Among 12 crystals of space group R3m, I searched for one with a mean nearest-neighbour distance of 2.36 Å, to within 0.02 Å, calculating candidates one by one with r2SCAN in the unnamed plane-wave code.

For each candidate the table gives the known mean atomic mass.

| candidate | mean atomic mass (u) |
|---|---|
| CoNiRu2Si8 | 45 |
| Si7Ge3 | 41 |
| AlBiAsP | 85 |
| ZnAl4As4Se | 55 |
| HfTiC | 79 |
| BaNiCu2 | 81 |
| Zn5Cd2Se7 | 79 |
| In4CdSb4S | 109 |
| Re3MoTe4S4 | 108 |
| Zn3AlInO6 | 39 |
| In4CdAs4O | 89 |
| BSbN2 | 40 |

In earlier results for crystals of space group R3m, the mean atomic mass and the mean nearest-neighbour distance mostly rise together, with a higher mean atomic mass usually meaning a larger mean nearest-neighbour distance. This guides my choice.

For In4CdAs4O, the first candidate, I get 2.49 Å. The result is too high. Next is Zn5Cd2Se7, whose mean atomic mass is lower at 79 u, and it gives 2.48 Å. Too high, so I move to a lower mean atomic mass and pick ZnAl4As4Se (55 u). The result is 2.44 Å. To bring the value down I go to a lower mean atomic mass: CoNiRu2Si8 at 45 u gives 2.34 Å. The result is close enough to 2.36 Å, which makes this the crystal I was after.